I looked for a band gap of 1.86 eV, within 0.07 eV, among 9 crystals that contain indium. Each candidate was calculated in turn, using PBE+D3 in CP2K. Here are the candidates with their known mean atomic masses:

| candidate | mean atomic mass (u) |
|---|---|
| In2SbP (P3m1) | 96 |
| KInCu2O4 (Amm2) | 43 |
| In6As4PN (Pmm2) | 86 |
| Al3InP4 (P-43m) | 40 |
| AlIn3O6 (R3) | 47 |
| AlIn3SbP3 (R3m) | 73 |
| AlIn7AsP7 (Pm) | 70 |
| Al2GaInN4 (I-4) | 37 |
| InBiSb6Te12 (Pm) | 129 |

Earlier results help here. For crystals that contain indium, those with a higher mean atomic mass mostly show a smaller band gap. So the mean atomic mass guides the search.

In6As4PN came first, with a result of 0.00 eV. The result was below the target. So I went to a lower mean atomic mass and chose Al2GaInN4 (37 u). That gave 2.08 eV. Drawing a straight line through the last two points gives a mean atomic mass of roughly 42 u. KInCu2O4, at 43 u, is the nearest one left. It gave 0.00 eV. From the last two results, a linear estimate suggests a mean atomic mass of about 38 u. So I ran Al3InP4, whose mean atomic mass of 40 u is closest. That gave 1.81 eV. This one fits, so I stopped here.